Which of 12 crystals that contain oxygen has a volume per atom of 11.29 Å³, within 0.10 Å³? We calculate the volume per atom for one candidate at a time, with SevenNet-l3i5 in SevenNet. Each candidate's mean atomic mass is already available:

```
candidate         structure  mean atomic mass (u)
ZrNbO4             P2_12_12                    41
HfTi2SiO8              Pmmm                    36
YScAl2O6                R32                    28
Co2WTeO8                 P2                    46
MgZn3GeO6               R3m                    35
SrZrAl2O6            P4/mmm                    33
HfSi2SnO8                P2                    40
Hf3NbO8                Pmm2                    63
NaSbO3     cubic perovskite                    39
NiWPb2O6              Fm-3m                    75
Zn3CdS2O2              Amm2                    51
CdTiO3                 Imma                    42
```

Earlier results show a rule for crystals that contain oxygen: if the mean atomic mass is higher, the volume per atom is mostly larger too. The choice follows this rule. Starting with CdTiO3, we get a volume per atom of 11.43 Å³. That is too high, so the next crystal should have a lower mean atomic mass: ZrNbO4, with 41 u. It gives 12.63 Å³. Against the rule of thumb, ZrNbO4 took us away from the target. The mean atomic mass alone does not decide the result, so the search goes on. Since the value is too high, the next candidate has a lower mean atomic mass: SrZrAl2O6 with 33 u, giving 10.32 Å³. Fitting a straight line to the last two points suggests a mean atomic mass of about 36 u. The candidate closest to that is HfTi2SiO8 (36 u): 10.67 Å³. A linear estimate from the last two results points to a mean atomic mass near 41 u. The closest remaining candidate is HfSi2SnO8, at 40 u, which gives 11.26 Å³. That matches 11.29 Å³ closely enough, and we have found our crystal.